**Search over pressure for a target longitudinal speed of sound in LaP (rock salt)**

We look for the pressure that gives LaP (rock salt) a longitudinal speed of sound of 5.36 km/s, to within 0.02 km/s, using PBEsol in VASP. The only settings we can calculate are 0, 2, 4, 6 and 8 GPa.

Starting point 0 GPa. Result: 5.15 km/s.

At the extreme setting tried first, the value is too low, so only one direction is open. The next run takes 4 GPa and returns 5.35 km/s.

That is within the tolerance. The search takes two runs in total.